Here we look for a strain along [0001] under uniaxial stress that brings the density of SnTeS (P3m1) to 5.79 g/cm³. The tolerance is 0.01 g/cm³. The runs use PBE+D3(BJ) in VASP. The calculations can be done at 0, +1, +2 and +3 %. No other settings are available.

The first try is at 0 %, and it gives 5.90 g/cm³. The last value was too high. Since stretching a crystal usually lowers its density, the right move is toward +2 %. The result there is 5.83 g/cm³. The linear estimate from the last two runs is about +3.1 %. The nearest setting is +3 %. There we get 5.79 g/cm³. The search ends here, after three runs, since this result meets the target within the tolerance.